Among 9 crystals that contain carbon, we looked for a band gap of 1.329 eV, within 0.100 eV. The band gap was computed with r2SCAN+D3(BJ) in GPAW for one candidate at a time. Earlier calculations provide the mean nearest-neighbour distance for all candidates. The table lists them.

| candidate | structure | mean nearest-neighbour distance (Å) |
|---|---|---|
| SiC | wurtzite | 1.88 |
| CuH4C5SN3 | P2_1 | 1.23 |
| CO2 | P6_322 | 1.38 |
| GeC | NiAs type | 2.18 |
| TeH3CCl3 | P2_1/c | 1.75 |
| MgBeC | half-Heusler | 2.12 |
| SiAs2C | Pmn2_1 | 1.98 |
| SeC | Pnma | 1.67 |
| SiC | P6_3/mmc | 1.78 |

For crystals that contain carbon, earlier results show that the band gap is mostly smaller where the mean nearest-neighbour distance is larger. The search made use of this.

For SeC, the first candidate, the band gap is 2.608 eV.

To lower the result, we chose SiC (wurtzite), whose mean nearest-neighbour distance is larger (1.88 Å). This gives 2.669 eV.

The result for SiC (wurtzite) moved away from the target, against the rule of thumb. The mean nearest-neighbour distance is not all that counts. To lower the result, we chose MgBeC, whose mean nearest-neighbour distance is larger (2.12 Å). This gives 1.286 eV.

Its value matches 1.329 eV within the tolerance, so this crystal is the one we looked for.